A crystal with a chosen minimum direct gap among crystals that contain oxygen

The task is to find, among 10 crystals that contain oxygen, a crystal whose minimum direct gap is 0.634 eV within 0.100 eV. Calculations with PBEsol+D3 in GPAW 26.7.0 treat one candidate after another. The geometries come from an earlier relaxation with r2SCAN.

The mean atomic mass of each candidate is already known and listed below.

```
candidate         mean atomic mass (u)
MgZnO2 (P3m1)                    30.42
MgCdSiGeO6 (R3)                  33.34
In2O3 (R-3c)                     55.53
Zn3CdO4 (P-4m2)                  46.57
NaSrCO3F (P-6m2)                 27.09
Ga2O3 (R-3c)                     37.49
KAlSnO4 (P31c)                   35.54
SnO2 (Fddd)                      50.24
Al2SiO5 (Cmcm)                   20.26
CdSnO3 (R32)                     55.82
```

Within crystals that contain oxygen, earlier results link a higher mean atomic mass to a smaller minimum direct gap in most cases. This points the search to the next candidate.

For KAlSnO4, calculated first, the result is 2.730 eV.

Since the value exceeds the target, SnO2 follows, with a higher mean atomic mass of 50.24 u. It yields 2.032 eV.

To lower the result, we choose CdSnO3, whose mean atomic mass of 55.82 u is higher. The calculation gives 0.630 eV.

Its value matches the target of 0.634 eV within the tolerance, so this is the crystal the search looked for.